This search looks for the share of N replaced by P that brings the density of AlN (zinc blende) to 3.2 g/cm³, within 0.1 g/cm³, using PBEsol in Quantum ESPRESSO 7.5. We can run at 0, 25, 50, 75 and 100 %, nothing in between.

At 25 % the result is 3.0 g/cm³. The result lies below the target, so a second run at 50 % is needed to find the direction. It gives 2.8 g/cm³. That step went the wrong way. The next run, at 0 % on the other side, gives 3.2 g/cm³. This is within the tolerance, so the search ends.